# The mean nearest-neighbour distance of crystals of space group P-3m1 and the choice of a crystal

Here the search runs over 14 crystals of space group P-3m1. The aim is a mean nearest-neighbour distance of 2.411 Å, within 0.040 Å, and each candidate is calculated separately with PET-MAD-S 1.6 in UPET 0.3.1.

The mean atomic mass is already known for all candidates. It is listed in the following table.

| candidate | mean atomic mass (u) |
|---|---|
| ZnPb2Se3 | 119.45 |
| Ge2SnSe3 | 83.48 |
| BaCd2Sb2 | 121.13 |
| Nb2VN3 | 46.46 |
| KInBr2 | 78.43 |
| Al3CoNi2 | 42.88 |
| Cs2PtC2 | 96.98 |
| LuYN2 | 72.97 |
| VWN2 | 65.70 |
| AlMoN2 | 37.74 |
| Y2InN3 | 55.78 |
| BaCaGa4P4 | 58.02 |
| ScGa2InO6 | 39.52 |
| Sn3C | 92.04 |

The choice is guided by what earlier results show for crystals of space group P-3m1: a higher mean atomic mass usually comes with a larger mean nearest-neighbour distance.

1. The search starts with BaCaGa4P4. Its mean nearest-neighbour distance is 2.563 Å.
2. Too high. Following the rule of thumb, we choose Nb2VN3, whose mean atomic mass of 46.46 u is lower, and find 2.138 Å.
3. Joining the last two results by a straight line, we expect the target at a mean atomic mass of about 53.89 u. Among those left, Y2InN3 (55.78 u) is nearest and gives 2.401 Å.

The result meets the target of 2.411 Å within the tolerance, and this crystal is the one sought.